We seek the biaxial strain in the (0001) plane at which ZrTiN2 (R-3m) has a density of 6.631 g/cm³, to within 0.010 g/cm³, and we use PBEsol in Quantum ESPRESSO to find it. The calculations cover only the settings -1.6, -0.8, 0, +0.8 and +1.6 %.

A first calculation at 0 % returns 6.575 g/cm³. The value so far is too low. Since stretching a crystal usually lowers its density, the next run moves to -1.6 %, which gives 6.697 g/cm³. The last two runs, joined by a straight line, point to roughly -0.73 %. We choose -0.8 %, the nearest available setting, and find 6.635 g/cm³. This meets the target 6.631 g/cm³ within the tolerance and ends the search after three runs.

The table below collects the runs just described and keeps the order in which they were carried out.

```json
[
  {"strain (%)": 0, "density (g/cm³)": 6.575},
  {"strain (%)": -1.6, "density (g/cm³)": 6.697},
  {"strain (%)": -0.8, "density (g/cm³)": 6.635}
]
```